# Which biaxial strain in the (001) plane brings the band gap of YInSiGeO7 (P1) to a set value

We look for the biaxial strain in the (001) plane that brings the band gap of YInSiGeO7 (P1) to 3.041 eV, allowing a deviation of 0.010 eV. The runs are PBEsol calculations carried out in CP2K 2026.2. The calculations use crystal structures that had already been relaxed with another method, PBE. Calculations are available only at -1, 0, +1 and +2 %, so the answer has to be chosen from among these settings.

At 0 %, the first run gives a value of 2.978 eV.
The value is below the target, but one run alone does not show the direction, so we try +2 % next and obtain 2.827 eV.
On a straight line through the last two points, the target lies at about -0.8 %. The closest setting we can use is -1 %, and there the result is 3.035 eV.
This meets the target of 3.041 eV within the tolerance, which ends the search.